This search goes through 13 crystals of two elements to find an elastic constant C33 of 96 GPa within 20 GPa. The calculations use PET-OMAD-S in UPET 0.3.1, one candidate at a time. We list the volume per atom of the candidates in the table below. The values are taken from earlier calculations.

| candidate | structure | volume per atom (Å³) |
|---|---|---|
| Mn2B | I4/mcm | 8.50 |
| TiB2 | P6/mmm | 8.37 |
| MgCu3 | R-3m | 13.17 |
| YTe | WC type | 28.29 |
| BaSe3 | P-42_1m | 27.12 |
| SrSi2 | CdI2 type | 22.59 |
| MgAg | R-3m | 18.11 |
| Si13C | R3 | 18.20 |
| Nb3W | R-3m | 16.99 |
| Al3Mo2 | I4/mmm | 15.15 |
| MgTe | R3m | 33.34 |
| SiC | P6_3mc | 10.35 |
| Sc2Ir | I4/mcm | 19.46 |

Earlier results are available for crystals of two elements. They show that the elastic constant C33 mostly falls as the volume per atom rises, so a larger volume per atom points to a lower elastic constant C33. This guides the selection.

1. Starting with TiB2, the result is 444 GPa.
2. The result is above the target. A larger volume per atom is chosen next: BaSe3, with 27.12 Å³, which gives 50 GPa.
3. A linear estimate gives a volume per atom of about 24.93 Å³. Among the remaining candidates, SrSi2 comes closest at 22.59 Å³. It gives 59 GPa.
4. The value lies below the target. The next choice is Sc2Ir, with a smaller volume per atom of 19.46 Å³. It gives 195 GPa.

The search ended without a match after four runs. Based on the results so far and the search rule, the sought crystal should have a volume per atom between 19.46 Å³ and 22.59 Å³. None of the untried candidates falls in this range. The closest result was that of SrSi2, with 59 GPa.